**Finding the volume per atom that gives Ba (bcc) a target pressure**

Using VASP 6.6.1 with revPBE, we search for the volume per atom at which Ba (bcc) has a pressure of 0.3 GPa, to within 0.1 GPa. Runs can be done at 59.056, 61.741, 64.425, 67.11, 69.794, 72.478 and 75.162 Å³, but not at any setting in between or beyond.

A first calculation at 69.794 Å³ yields −0.2 GPa. The value we have is too low, and we know that a smaller volume means a higher pressure. That points us to 67.11 Å³. This run gives 0.1 GPa.

From a straight line through the two latest results, the target should be reached at about 65.3 Å³. Running at 64.425 Å³, the nearest option, gives 0.4 GPa. That is close enough to the target of 0.3 GPa, so the search ends after three runs.